Finding a suitable formation energy among crystals that contain niobium

Among 13 crystals that contain niobium, we search for one whose formation energy equals −3.018 eV/atom to within 0.100 eV/atom. Each candidate is calculated in turn with MACE-MPA-0 in MACE.

For each candidate, the table below lists the mean nearest-neighbour distance obtained in earlier calculations.

```
candidate,structure,mean nearest-neighbour distance (Å)
ZrHf2NbO8,P2,2.0701
TiTaNbC3,Imm2,2.2000
ZrNbGeO6,P3m1,2.0351
Nb2WCN2,P3m1,2.1977
La2NbCoS6,P4/mmm,2.4759
ZrNbO4,Pc,2.1056
YNbO4,P-4m2,2.1429
Nb2NiRuSi2,R-3m,2.4708
NaLaNb2O6,P4/mmm,2.1780
NbAl6Mo,P-6m2,2.7047
Ta3NbV2AsP5,Cm,2.4619
ZrHfNb2N4,Pmm2,2.2358
Nb5P6,P6_3/mcm,2.4774
```

Within crystals that contain niobium, earlier results link a larger mean nearest-neighbour distance to a higher formation energy in most cases, which offers a guide for the search.

For La2NbCoS6, the first candidate, the calculated formation energy is −1.161 eV/atom. This is too high, so a crystal with a smaller mean nearest-neighbour distance is chosen next: YNbO4, with a mean nearest-neighbour distance of 2.1429 Å. It gives −3.036 eV/atom. This crystal is therefore the one being looked for, and the search stops.